Searching over pressure for a target volume per atom in FePdAs2Se2 (P2_1)

The task is to find the pressure at which FePdAs2Se2 (P2_1) has a volume per atom of 16.06 Å³. A result within 0.05 Å³ counts. We use PBEsol in GPAW. The answer must come from the settings we can actually run. Those are 0, 2.5, 5, 7.5 and 10 GPa, and only those.

First try: 0 GPa. This gives 16.72 Å³. We are too high at the moment. Recall that pressure lowers the volume per atom. This points us to 2.5 GPa, which gives 16.42 Å³. A linear estimate gives about 5.5 GPa. We pick 5 GPa, the closest available setting. The run gives 16.16 Å³. The last step went the right way, but not far enough. So we go further, to 7.5 GPa. It gives 15.91 Å³. No setting reaches the target. The target of 16.06 Å³ lies between the results for 5 GPa and 7.5 GPa, which are neighbours, but neither is within the tolerance. The closest is 5 GPa, with 16.16 Å³. A straight line between the two results reaches the target at about 6.0 GPa.